Task: find the biaxial strain in the (0001) plane that gives MgZnO2 (R3m) an in-plane stress of -2.31 GPa, within 0.50 GPa. The answer comes from PBEsol calculations done in VASP 6.6.1. The search is limited to the settings -2, -1, +1 and +2 %, since runs are possible there and nowhere else.

A first run at +1 % gives 2.50 GPa. So far the result is too high. It is known that more stretching needs more tensile stress. This points to -1 % as the next setting, which gives -2.61 GPa. This result is close enough to the target, so no further run is needed.